# Target band gap within a set of films that contain tellurium

Which of 12 films that contain tellurium has a band gap of 1.272 eV, within 0.080 eV? To answer this, candidates are calculated one after another using PBEsol in VASP. The mean nearest-neighbour distance of each candidate is known from earlier calculations and is listed below.

```
candidate,crystal structure,film,mean nearest-neighbour distance (Å)
MgHgTeSe(11-20),P3m1,8.9 Å,2.6139
Zn3Cd2Te2S3(11-20),R3m,6.1 Å,2.3876
Ge4SnTe4S(11-20),R3m,4.2 Å,2.6670
MgZnCd3Te5(11-20),R3m,4.5 Å,2.6856
HgTe(100),zinc blende,11.5 Å,2.7797
Bi2Sb2Te3S3(010),Cm,4.1 Å,2.5817
GaInTe2(11-20),R-3m,6.4 Å,2.8068
ZnCdHgTe3(11-20),P3m1,6.7 Å,2.6837
Pb2TeSe(11-20),R-3m,6.7 Å,3.0281
Mg3ZnCd2Te6(010),Cm,13.6 Å,2.7092
CrAgTe2(11-20),P-3m1,6.3 Å,2.6813
MgCdTeS(11-20),P3m1,6.5 Å,2.5060
```

In earlier work on films that contain tellurium, those with a larger mean nearest-neighbour distance were mostly found to have a smaller band gap. Candidates are picked with this in mind. The first candidate is CrAgTe2(11-20), whose band gap comes out at 0.000 eV. The value falls short of the target, so the next candidate should have a smaller mean nearest-neighbour distance. MgCdTeS(11-20), at 2.5060 Å, gives 2.034 eV. Linear estimate from the last two results: mean nearest-neighbour distance about 2.5717 Å. Closest remaining candidate: Bi2Sb2Te3S3(010), at 2.5817 Å. Result: 1.444 eV. A straight line through the two most recent results gives an estimated mean nearest-neighbour distance of 2.6038 Å for the target. MgHgTeSe(11-20), whose mean nearest-neighbour distance of 2.6139 Å is the nearest available, gives 1.274 eV. The result is within tolerance of the target, which identifies this as the crystal sought.